Target: mean nearest-neighbour distance of Ta2Nb3C5 (Immm) equal to 2.227 Å within 0.001 Å, varying strain along [100] under uniaxial stress. Method r2SCAN, code VASP. There are no runs outside -1.5, -0.75, 0, +0.75 and +1.5 %, so intermediate settings cannot be checked.

I began at 0 % and got 2.232 Å. The value so far is too high. Since stretching a crystal usually moves its atoms apart, the next setting to try is -1.5 %, which gives 2.222 Å. A straight line through the last two runs hits the target at about -0.75 %. The nearest available setting is -0.75 %, which gives 2.227 Å. That is within the tolerance of the target, so the search stops here after three runs.